Which of 14 crystals of space group P4/mmm that contain cobalt has a mean nearest-neighbour distance of 2.4384 Å, within 0.0300 Å? To answer this, the mean nearest-neighbour distance was calculated one candidate at a time using PBEsol in VASP. Each candidate is listed below together with its mean atomic mass, which was known in advance.

| candidate | mean atomic mass (u) |
|---|---|
| Fe13Co3 | 56 |
| CoCu6Pt | 79 |
| CaZrCo2O6 | 35 |
| Fe5Co2Ni2Pt | 71 |
| Lu2Ga8Co | 88 |
| KGdCo2O6 | 41 |
| BaZrCo2O6 | 44 |
| SrZrCo2O6 | 39 |
| ZnCo2Sn | 75 |
| Fe5Co3Pd2 | 67 |
| Ti2Ta2NbCo5 | 85 |
| CoNiPd6 | 95 |
| Co6PdPt | 82 |
| NbCo2Rh | 78 |

For crystals of space group P4/mmm that contain cobalt, earlier results indicate that a higher mean atomic mass usually goes together with a larger mean nearest-neighbour distance. This helped in deciding which candidate to try. Starting with CoCu6Pt, the mean nearest-neighbour distance comes out as 2.5125 Å. The result is too high, which points to a lower mean atomic mass. The next candidate is therefore ZnCo2Sn, with a mean atomic mass of 75 u, and it gives 2.5495 Å. Contrary to the rule of thumb, the result for ZnCo2Sn went away from the target, showing that the mean atomic mass is not all that counts, and so the search carries on. Because the last result is too high, Fe5Co2Ni2Pt was taken next, as its mean atomic mass of 71 u is lower, and the calculation gives 2.4431 Å. This is close enough to the target of 2.4384 Å, so this crystal is the one that was sought, found after three runs.